The search looks for the biaxial strain in the (0001) plane that brings the mean nearest-neighbour distance of ZrHfN2 (P-6m2) to 2.288 Å within 0.001 Å, using PBE calculations in VASP. Each run must use one of the following settings: 0, +0.8, +1.6 and +2.4 %.

At 0 %, the first calculation gives 2.278 Å. It is known that stretching a crystal usually moves its atoms apart. As the value so far is too low, +1.6 % is chosen next and yields 2.297 Å.

Drawing a straight line through the last two runs puts the target at about +0.84 %. The run at +0.8 %, nearest to it, gives 2.288 Å. This is within the tolerance, so the search ends.